Screening crystals that contain palladium for a given effective electron mass

The task is to find, among 11 crystals that contain palladium, one whose effective electron mass is 1.073 mₑ to within 0.060 mₑ. Each candidate is calculated in turn with PBEsol in Quantum ESPRESSO 7.5. From earlier calculations we already know the minimum direct gap of every candidate. These values are collected in the following table.

```
candidate     structure  minimum direct gap (eV)
K2PdC2            P-3m1                      1.4
TiPdGe     half-Heusler                      1.5
Na2PdC2           P-3m1                      0.8
LiZrAlPd          F-43m                      1.1
ZnPdP4               Pc                      0.8
ZrPdGe     half-Heusler                      1.2
CsKPdF6           F-43m                      2.3
CaPdF4           I4/mcm                      1.0
PdAs2              C2/c                      0.5
Ca4PdO6            R-3c                      1.8
Li2PdS2            Immm                      1.3
```

Among crystals that contain palladium, a larger minimum direct gap has mostly gone with a larger effective electron mass in earlier results. This tells us where to look first.

We begin with ZrPdGe, which gives 0.679 mₑ.

Since we are below the target, we move to a larger minimum direct gap. The candidate is TiPdGe (1.5 eV), and it gives 1.125 mₑ.

This crystal meets the target of 1.073 mₑ within the tolerance, so it is the one we were looking for. The search took two runs.